For Pt (fcc), the longitudinal speed of sound is to be brought to 4.024 km/s, within 0.050 km/s, by varying the share of Pt replaced by Au. Calculations with PBEsol in VASP supply the values. No setting other than 0, 25, 50, 75 and 100 % is available for a run.

Starting at 75 %, the calculation returns 3.438 km/s. A second point is needed, as the first is too low and says nothing about the trend. At 25 % the value is 4.040 km/s. The target was 4.024 km/s. This result is within the tolerance, so no further run is needed. An interpolation between the runs places the exact value of 4.024 km/s near 26.3 %.